**A hunt through crystals of space group P-1 that contain oxygen for a target bulk modulus**

We are looking for a crystal with a bulk modulus of 65.99 GPa, within 6.00 GPa, among 16 crystals of space group P-1 that contain oxygen. The bulk modulus of each candidate is calculated with SevenNet-l3i5 in SevenNet, one by one. From previous calculations, the candidates have these values of formation energy:

| candidate | formation energy (eV/atom) |
|---|---|
| LiNbH3O | -0.6306 |
| ScTaO4 | -3.1662 |
| HfGeSn2O8 | -2.0681 |
| Hf2SiSnO8 | -2.7313 |
| Sr3Cu2PbO6 | -1.7823 |
| Zr2HfSnO8 | -2.9272 |
| NaLiSc4Au2O8 | -2.5263 |
| HfGe2SnO8 | -2.0504 |
| ZrHf3O8 | -3.4510 |
| HfSi2SnO8 | -2.4840 |
| NaLiCu2O4 | -1.0283 |
| AlInAg2O4 | -1.4683 |
| Zr7P4O8 | -2.2980 |
| Gd4Lu3ScO12 | -3.5293 |
| ZrHfGe2O8 | -2.4451 |
| NaSb3H2O9 | -1.2386 |

Earlier results for crystals of space group P-1 that contain oxygen offer a useful guide: those with a higher formation energy mostly have a lower bulk modulus.

The first candidate is Zr7P4O8, with a bulk modulus of 113.25 GPa. The result is above the target, so we turn to a crystal with a higher formation energy, namely AlInAg2O4 (-1.4683 eV/atom), which gives 126.65 GPa. With AlInAg2O4, the value moved away from the target rather than toward it. The formation energy is a guide, not the whole answer, so we carry on. Since the value is too high, NaLiCu2O4 is tried next for its higher formation energy of -1.0283 eV/atom. It gives 67.21 GPa. So this is the crystal we set out to find, and it took three runs to get there.